Crystals of three elements: selection by maximum zone-centre phonon frequency without LO shift

The task is to find, among 14 crystals of three elements, one with a maximum zone-centre phonon frequency without LO shift of 208.97 cm⁻¹ to within 10.00 cm⁻¹. Candidates are calculated one by one with rev-vdW-DF2 in CP2K.

The following table gives, for each candidate, the mean nearest-neighbour distance as found in earlier calculations.

| candidate | mean nearest-neighbour distance (Å) |
|---|---|
| ZrHfC2 (P4/mmm) | 2.3355 |
| PdPtSi (half-Heusler) | 2.4773 |
| In2AsP (P-4m2) | 2.6129 |
| CdGeP2 (I-42d) | 2.4237 |
| Pt2SnS6 (P-31m) | 2.4331 |
| KSnAs (P6_3mc) | 2.9540 |
| ZrSeS (P3m1) | 2.6153 |
| Ca3Te2Se (P-6m2) | 3.1020 |
| TaW2Mo (F-43m) | 2.7622 |
| GeSn4C3 (Amm2) | 2.2933 |
| AlAuTe2 (I-42d) | 2.6893 |
| TiNiSi (half-Heusler) | 2.4050 |
| MoSeS (P6_3mc) | 2.4678 |
| Cd5Te4Se (I4/mmm) | 2.9545 |

Within crystals of three elements, earlier work shows that a lower maximum zone-centre phonon frequency without LO shift is mostly found together with a larger mean nearest-neighbour distance, and candidates are chosen accordingly.

For AlAuTe2, the first candidate, the maximum zone-centre phonon frequency without LO shift comes out at 299.70 cm⁻¹. The value lies above the target, so KSnAs, whose mean nearest-neighbour distance of 2.9540 Å is larger, is calculated next, giving 208.93 cm⁻¹. The result falls within the tolerance of the target, so this is the crystal being sought.